Selection from crystals of space group I-4m2 for a given bulk modulus

14 crystals of space group I-4m2 are candidates. Target bulk modulus: 38.78 GPa, within 2.00 GPa. Each is calculated in turn with PET-OMat-S in UPET. The mean nearest-neighbour distance of each candidate is known from earlier calculations.

```
candidate   mean nearest-neighbour distance (Å)
AlIn2As3                                 2.5869
Ga7SbAs6                                 2.5125
CsFeMoP2                                 2.6369
AlIn2Sb3                                 2.7916
TaSi2C3                                  1.9387
Zn3SeS2                                  2.3869
MgHg4Se5                                 2.6805
AlIn2P3                                  2.4853
Si5Sn                                    2.4209
Hg5TeSe4                                 2.7382
Mg4CdSe3S2                               2.5375
Al2In3P5                                 2.4829
Cs2RbGa9                                 2.8716
In5As2P3                                 2.6080
```

Earlier results for crystals of space group I-4m2 show that those with a larger mean nearest-neighbour distance mostly have a lower bulk modulus. This guides the choice.

1. The first candidate, Zn3SeS2, gives 63.93 GPa.
2. This is too high, so a crystal with a larger mean nearest-neighbour distance is taken next: Ga7SbAs6, whose mean nearest-neighbour distance is 2.5125 Å. It gives 56.55 GPa.
3. By a straight line through the last two points, the target lies near 2.8149 Å in mean nearest-neighbour distance. AlIn2Sb3 (2.7916 Å) is nearest and gives 39.80 GPa.

This crystal meets the target of 38.78 GPa within tolerance. Search ends.